LaLuIr6B4 (P6/mmm), mean nearest-neighbour distance. Want 2.3567 Å, within 0.0020 Å. Will scan strain along [0001] under uniaxial stress. PET-OMat-S calculations in UPET. Settings are limited to -3, -1.5, 0, +1.5 and +3 %. Other values cannot be run.

Run 1, at -3 %, gives 2.3426 Å. So far the value is too low. We know that stretching a crystal usually moves its atoms apart. That points to 0 %, which gives 2.3723 Å. From a straight line through the last two results: about -1.6 %. Nearest setting, -1.5 %, gives 2.3575 Å. This is within the tolerance of the target. The search ends.